The task is to find the strain along [0001] under uniaxial stress that brings the volume per atom of MoN (P6_3/mmc) to 10.11 Å³, within 0.01 Å³. Calculations with r2SCAN in VASP answer it. At present the workflow accepts just the settings 0, +0.8, +1.6 and +2.4 %.

The first result is 10.03 Å³, at 0 %.

The current value is too low, and stretching a crystal usually gives it more volume. The next run therefore uses +1.6 % and returns 10.11 Å³. This falls within the tolerance, which completes the search in two runs.